**Search among crystals of space group R32 for a chosen formation energy**

This section describes a search among 9 crystals of space group R32 for a formation energy of -3.01 eV/atom, within a tolerance of 0.10 eV/atom. Each candidate was calculated in turn with PBE as implemented in VASP. Below, the candidates are listed together with their volume per atom from earlier calculations.

```
candidate  volume per atom (Å³)
Nb3Al2W3                 16.520
SrSc2NbO6                13.160
YSc2TiO6                 12.485
Sc2TiAlO6                11.883
LaLu2SbO6                14.625
ScIn3O6                  12.960
Li5As                    16.172
LaScAl2O6                10.518
Ti2SnPbO6                12.372
```

Among crystals of space group R32, a larger volume per atom mostly goes with a higher formation energy, according to earlier results. This guides which candidate to try next.

The first candidate is ScIn3O6, whose formation energy comes out as -2.04 eV/atom.

The value lies above the target. A crystal with a smaller volume per atom is therefore next: Sc2TiAlO6, whose volume per atom is 11.883 Å³. It gives -3.00 eV/atom.

This crystal is the one we were looking for, and the search ends here.